Objective: find the strain along [110] under uniaxial stress at which the density of BaZr2PbO6 (P4/mmm) reaches 6.97 g/cm³ within 0.01 g/cm³. Each run is a PET-OMat-S calculation in UPET 0.3.1. Runs are available only at the following settings: -3, -1.5, 0, +1.5 and +3 %.

Run 1, at 0 %: 6.93 g/cm³. The current result is too low. It is known that stretching a crystal usually lowers its density. Accordingly, -3 % is chosen next. Result: 7.02 g/cm³. A straight line through the two most recent results crosses the target at approximately -1.3 %. Calculated at -1.5 %: 6.97 g/cm³. The result agrees with the target of 6.97 g/cm³ within the tolerance. The search is complete after three runs.